For WMoSe4 (single layer), we look for the share of Se replaced by Te that gives a band gap of 1.325 eV within 0.010 eV. Each run is a calculation with PBEsol in GPAW. Only the settings 0, 25, 50, 75 and 100 % can be used in the calculations.

The first run, at 0 %, gives 1.546 eV.

An initial value above the target, obtained at the limit of the range, left settings on only one side to try. Next was 50 %: 1.320 eV.

With this value the target of 1.325 eV is met within the tolerance, and the search is finished.